Search over strain along [100] under uniaxial stress for a target uniaxial stress in Nb2Cr2CN (P4mm)

This search looks for the strain along [100] under uniaxial stress that brings the uniaxial stress of Nb2Cr2CN (P4mm) to -10.3 GPa within 0.9 GPa. All runs use PET-OMAD-S in UPET. Only the settings -3, -1.5, +1.5 and +3 % were available for the runs.

The search begins at +3 %, with a result of 7.8 GPa.

With the value too high, the choice of the next setting follows from the fact that more stretching needs more tensile stress. It is -1.5 %, with a result of -4.6 GPa.

According to a straight line through the two latest runs, the target should be met near -3.6 %. The nearest setting, -3 %, gives -10.2 GPa.

With this value inside the tolerance, the search stops after three runs.

In the table below, the runs described so far are listed in the order in which they were carried out.

```
strain (%)  uniaxial stress (GPa)
3                             7.8
-1.5                         -4.6
-3                          -10.2
```